## Adjusting biaxial strain in the (100) plane to set the density of Zr2HfTaO8 (P-4m2)

The question was at which biaxial strain in the (100) plane the density of Zr2HfTaO8 (P-4m2) reached 8.910 g/cm³, within 0.020 g/cm³. It was answered with PET-OMAD-S calculations in UPET 0.3.1. Runs were available for -3, -2, -1 and 0 %, and only for these.

Starting at 0 %, the calculation returned 8.592 g/cm³.

-2 % was run next and gave 8.810 g/cm³. It lay on the side indicated by physics, since stretching a crystal usually lowers its density and the value so far had been too low.

Taking a straight line through the previous two runs, the target lay at about -2.9 %. -3 % was the nearest setting available and gave 8.922 g/cm³.

This was within the tolerance, and the search ended after three runs.